Determination of the biaxial strain in the (001) plane at which LiIn2CuSe4 (I-4) attains a prescribed mean nearest-neighbour distance

For LiIn2CuSe4 (I-4), the biaxial strain in the (001) plane is sought at which the mean nearest-neighbour distance amounts to 2.5063 Å, with a tolerance of 0.0005 Å. Calculations with PET-OMat-S in UPET 0.3.1 serve to find it. The settings open to calculation are restricted to -1.5, -1, -0.5 and 0 %.

A value of 2.5099 Å results from the first run, at 0 %. Because the current result is too high and stretching a crystal usually moves its atoms apart, the search proceeds to -1 %. The value found there is 2.5029 Å. If the last two runs are joined by a straight line, the target is reached at about -0.51 %. The nearest setting that can be used is -0.5 %, where the value is 2.5064 Å. The tolerance is thereby met, and no further runs are needed.